Using MACE 0.3.16 with MACE-MPA-0, we calculate the Debye temperature of 9 crystals that contain aluminium one at a time until one comes within 20 K of 334 K. From earlier calculations, we have the following values of volume per atom for the candidates.

```
candidate          volume per atom (Å³)
YAl3 (Cu3Au type)                  19.4
BeAlGaO4 (P2_1/m)                  11.1
AlGa2InS6 (Cm)                     20.7
MgAl4CuO8 (F-43m)                   9.8
ScAl2N3 (Cc)                       11.5
AlNiCu (Imma)                      12.7
Al2GaBP3N (Amm2)                   15.8
Ba3Al3SiGe2 (R32)                  28.1
MnAl2B6 (R-3m)                      8.1
```

For crystals that contain aluminium, a larger volume per atom has mostly gone along with a lower Debye temperature in earlier results. That trend guides which candidate to try. The search opens with MnAl2B6, and its Debye temperature is 805 K. Since the result is above the target, the next candidate should have a larger volume per atom. We pick Ba3Al3SiGe2 (28.1 Å³), which gives 281 K. The value falls short, so we move to AlGa2InS6, with a smaller volume per atom of 20.7 Å³, and obtain 324 K. That makes it the crystal the search was after, and it ends after three runs.